Which biaxial strain in the (010) plane gives NaZrTiBiO6 (Cm) the band gap I want

This page records a search for the biaxial strain in the (010) plane that brings the band gap of NaZrTiBiO6 (Cm) to 3.129 eV (tolerance 0.002 eV), using PBEsol in ABINIT. All structures come from an earlier relaxation with PBE. I have 0, +0.8, +1.6 and +2.4 % to choose from when setting up runs, and nothing in between.

Starting at +2.4 %, I get 3.049 eV. The next run uses +0.8 % and gives 3.129 eV. I chose it because the first run, made at the extreme setting, gave a result that was too low, so only settings on one side were left. This meets the target of 3.129 eV within the tolerance, and I stopped after two runs.